# Search for the biaxial strain in the (001) plane that gives TiNb3O8 (Immm) the wanted volume per atom

Using VASP with r2SCAN, a series of runs for TiNb3O8 (Immm) was made to locate the biaxial strain in the (001) plane that gives a volume per atom of 11.287 Å³ to within 0.030 Å³. Only the settings -3, -2, -1 and 0 % were accessible in the calculations.

At 0 %, the initial value is 11.452 Å³. The value obtained so far is too high. Since stretching a crystal usually gives it more volume, the next run uses −1 %, which gives 11.271 Å³. With this value inside the tolerance, the search is complete. By interpolation, the setting that gives exactly 11.287 Å³ is close to −0.91 %.